The task is to find the strain along [100] under uniaxial stress at which the transverse strain of RbTlBi2O4 (C2) reaches 1.076 %, within 0.100 %. We answer it with PBE calculations in VASP. Here the available settings are -2, -1, +1 and +2 %, and results exist for no others.

We begin at +2 % and obtain -1.004 %. As the value we have is too low, we use the fact that a crystal that is stretched in one direction usually shrinks across it to decide where to go next. This points to +1 %, for which the calculation gives -0.511 %.

A linear estimate based on the last two runs gives about -2.2 %. The nearest possible setting, -2 %, yields 1.071 %. That is close enough to the target, and the search is complete after three runs.